Finding the pressure at which HC2 (P2_1/c) reaches a target density

For HC2 (P2_1/c), we look for the pressure that gives a density of 1.69 g/cm³ within 0.01 g/cm³. Each run is a calculation with HSE06+D3(BJ) in the unnamed plane-wave code. The setup permits calculations at 0, 1, 2 and 3 GPa, and no other values can be chosen.

A first calculation is made at 1 GPa. The result is 1.56 g/cm³.
The value obtained so far is too low. Since pressure raises the density, the next run uses 2 GPa, which gives 1.63 g/cm³.
A straight line through the last two runs reaches the target at about 2.9 GPa. The nearest available setting is 3 GPa, which gives 1.69 g/cm³.
This result lies within the tolerance of the target, and the search ends here.

The following table records each of the preceding runs, arranged in the order in which they were made.

<table>
<tr><th>pressure (GPa)</th><th>density (g/cm³)</th></tr>
<tr><td>1</td><td>1.56</td></tr>
<tr><td>2</td><td>1.63</td></tr>
<tr><td>3</td><td>1.69</td></tr>
</table>